This entry searches for the biaxial strain in the (001) plane at which the mean nearest-neighbour distance of Sc2SiGe (Amm2) is 2.6554 Å, allowing 0.0005 Å. PBE calculations in CP2K supply the values. Runs are possible only at the following settings: -0.5, 0, +0.5 and +1 %.

The run at +1 % comes out at 2.6576 Å. So far the result is too high. It is known that stretching a crystal usually moves its atoms apart. That points to +0.5 % as the next setting, and it gives 2.6551 Å. This lies within the tolerance of the target, so the search ends here. An interpolation between runs gives about +0.560 % for exactly 2.6554 Å.